## Finding a target minimum direct gap among crystals of space group P3m1 that contain oxygen

The question is which of 12 crystals of space group P3m1 that contain oxygen comes within 0.1 eV of a minimum direct gap of 3.6 eV. Calculations with PBE in CP2K check one candidate at a time.

The table lists the formation energy of every candidate, taken from earlier calculations.

| candidate | formation energy (eV/atom) |
|---|---|
| LiYTeO | -1.87 |
| LaSc2BiO6 | -2.68 |
| LaYSc2O6 | -3.36 |
| CaZn2O3 | -1.82 |
| ZnGeO2 | -1.02 |
| LuYO3 | -3.49 |
| LiYSO | -2.31 |
| Ba2TeO | -1.80 |
| LiYSeO | -2.17 |
| MgZnO2 | -2.01 |
| YScO3 | -3.46 |
| LaSc2AlO6 | -2.98 |

The choice follows a trend seen in earlier results for crystals of space group P3m1 that contain oxygen. Those with a higher formation energy mostly have a smaller minimum direct gap.

1. We start with LaSc2AlO6. Its minimum direct gap comes out as 3.2 eV.
2. The result stays under the target. The next candidate, LaYSc2O6, has a lower formation energy (-3.36 eV/atom) and gives 3.6 eV.

This crystal is the one the search looks for, and the search ends after two runs.